Our goal is a crystal with an energy of the first bright exciton of 7.93 eV, allowing 0.08 eV either way. There are 12 crystals that contain calcium to choose from, and each calculation, done with HSE06+BSE in VASP 6.6.1, covers one of them. All crystal structures were first relaxed with r2SCAN, and the calculations were then done on those structures.

The table below lists the refractive index at 589 nm with excitons of each candidate, known from earlier calculations.

| candidate | structure | refractive index at 589 nm, with excitons |
|---|---|---|
| CaCl2 | Pnnm | 1.852 |
| CaO | rock salt | 2.043 |
| CaMoO4 | I4_1/a | 2.071 |
| Ca4Cl5F3 | Pm | 1.815 |
| CaWO4 | I4_1/a | 2.035 |
| CaF2 | P-62m | 1.618 |
| CaPbF4 | P4/mmm | 1.819 |
| CaSiN2 | I-42d | 2.260 |
| CaTiO3 | R-3 | 2.197 |
| Ca4ClF7 | Pm | 1.599 |
| Ca3MgO4 | Pmmm | 1.919 |
| CaCl2 | Pbcn | 1.835 |

To choose the next candidate, we use a trend from earlier results for crystals that contain calcium: where the refractive index at 589 nm with excitons is higher, the energy of the first bright exciton is mostly lower. Our first calculation is for CaWO4, and it gives an energy of the first bright exciton of 4.56 eV. Being below the target, the result points to a lower refractive index at 589 nm with excitons. For CaF2 (refractive index at 589 nm with excitons 1.618), the calculation gave 7.97 eV. That meets the target: CaF2 gives 7.97 eV, close enough to 7.93 eV. The search took two runs.